Worked example: the pressure at which AlN (wurtzite) reaches a given lattice parameter c

Worked exercise: using PBE in Quantum ESPRESSO, determine the pressure for which the lattice parameter c of AlN (wurtzite) equals 4.941 Å to within 0.005 Å. We are restricted to the settings 0, 3, 6, 9 and 12 GPa, since runs are possible at these and at no others.

The first run, at 0 GPa, gives 5.024 Å. Our value is too high at this stage. Since pressure usually shortens the lattice parameters, the next setting to try is 3 GPa, and it gives 4.996 Å. From a linear estimate, about 8.9 GPa should hit the target. The closest available setting is 9 GPa, and its result is 4.944 Å. This lies within the tolerance, so we are finished after three runs.